At which pressure does the effective electron mass of ZrHf2TiO8 (R3m) come to 2.58 mₑ, within 0.01 mₑ? Calculations with r2SCAN in VASP 6.6.1 are used to answer this. Calculations are available only at the following settings: 0, 2, 4, 6 and 8 GPa.

At 4 GPa, the first run yields 2.63 mₑ. The value is too high. One run does not indicate the direction, so a second run follows at 2 GPa, giving 2.68 mₑ. From a straight line through the two latest runs, the target lies at about 6.0 GPa. The nearest setting available is 6 GPa. It gives 2.58 mₑ. This meets the target within the tolerance. In total, three runs were needed.